### Search over biaxial strain in the (110) plane for a target in-plane stress of NbP (I4_1md)

For NbP (I4_1md), the biaxial strain in the (110) plane is sought at which the in-plane stress equals 6.000 GPa to within 1.000 GPa. The runs were made in SIESTA with PBEsol. Calculations can be carried out only at the following settings: -3, -1.5, +1.5 and +3 %.

A first run was made at -1.5 %, giving -7.571 GPa. The value obtained so far is too low. Since more stretching needs more tensile stress, the next run is made with +3 %, which gives 11.864 GPa. Drawing a straight line through the last two results gives about +1.6 % for the target. At +1.5 %, the nearest setting available, 6.401 GPa was found. The result lies within the tolerance of the target, and no further runs are made. In total, three runs were required.